In this section, 13 crystals of four elements were searched for one with a minimum direct gap of 3.3 eV to within 0.1 eV. The runs were made one after another with vdW-DF-C09 in SIESTA. The crystal structures had been relaxed beforehand with PBE+D3(BJ).

Already known for all candidates was the mean atomic mass, as shown in the following table.

| candidate | structure | mean atomic mass (u) |
|---|---|---|
| VGaHg4O8 | F222 | 75 |
| GeSnSe2S2 | Pm | 69 |
| WMoSeS3 | P3m1 | 76 |
| LuVAs2Cl2 | Pm | 74 |
| WMoSe2S2 | P3m1 | 84 |
| ZrHf3Se2S6 | Cm | 81 |
| ZnCdH2F2 | Cmmm | 36 |
| HfPt2Se5S | Cm | 111 |
| BeCdH2F2 | Cmmm | 27 |
| ScGaTeSe2 | R3m | 80 |
| CaZnSn2O4 | I4mm | 51 |
| CaCdH2F2 | Cmmm | 32 |
| Bi2Sb2Te3Se3 | Cm | 128 |

The selection was guided by earlier results for crystals of four elements, in which the minimum direct gap was mostly smaller where the mean atomic mass was higher.

1. The search began with Bi2Sb2Te3Se3, which gave 0.2 eV.
2. Since the result was too low, the search moved to ZnCdH2F2, a crystal with a lower mean atomic mass of 36 u. Its value was 1.4 eV.
3. Too low a value led to BeCdH2F2, whose mean atomic mass of 27 u was lower. The calculation gave 3.2 eV.

With this, the crystal in question had been found, and the search concluded.